Biaxial strain in the (100) plane needed for a given volume per atom in Hf2CoNi3Si4 (C222)

At which biaxial strain in the (100) plane does Hf2CoNi3Si4 (C222) reach a volume per atom of 13.370 Å³, within 0.020 Å³? Runs with PBE in VASP 6.6.1 answer this. Only -2.25, -1.5, -0.75 and 0 % are open for calculation.

At 0 % the result is 13.582 Å³. As stretching a crystal usually gives it more volume, a value that is too high calls for a step toward -0.75 %. That run gives 13.466 Å³. The last two runs put the target at about -1.37 % on a straight line. The closest setting, -1.5 %, gives 13.360 Å³. This result is close enough to 13.370 Å³, and the search ends.